Using PET-OMAD-S in UPET, I calculate the entropy at 298 K of 12 crystals that contain calcium one at a time until one gives 18.2 J/(K·mol of atoms) within 0.8 J/(K·mol of atoms). Earlier calculations provide the volume per atom for each candidate, as follows.

```json
[
  {"candidate": "CaTiO3", "structure": "R-3", "volume per atom (Å³)": 11.914},
  {"candidate": "Ca6As2PI3", "structure": "C2/m", "volume per atom (Å³)": 29.367},
  {"candidate": "CaTe", "structure": "rock salt", "volume per atom (Å³)": 31.131},
  {"candidate": "CaAlSiH", "structure": "P3m1", "volume per atom (Å³)": 16.725},
  {"candidate": "SrCa3Se4", "structure": "Pm-3m", "volume per atom (Å³)": 26.476},
  {"candidate": "CaGa", "structure": "Cmcm", "volume per atom (Å³)": 25.013},
  {"candidate": "Ca2AsI", "structure": "R-3m", "volume per atom (Å³)": 29.785},
  {"candidate": "Ca2As", "structure": "I4/mmm", "volume per atom (Å³)": 26.374},
  {"candidate": "Ca2BrN", "structure": "R-3m", "volume per atom (Å³)": 19.772},
  {"candidate": "Sr3CaO4", "structure": "Pm-3m", "volume per atom (Å³)": 16.066},
  {"candidate": "Sr3CaSe4", "structure": "Pm-3m", "volume per atom (Å³)": 28.723},
  {"candidate": "Ca2Si", "structure": "Pnma", "volume per atom (Å³)": 26.515}
]
```

Earlier results for crystals that contain calcium show that those with a larger volume per atom mostly have a higher entropy at 298 K. I used this to choose among the candidates. For Sr3CaO4, the first candidate, I get 27.7 J/(K·mol of atoms). That is too high, so I take a crystal with a smaller volume per atom next: CaTiO3, with 11.914 Å³. It gives 18.0 J/(K·mol of atoms). With this result, the search is complete. This is the crystal I was after.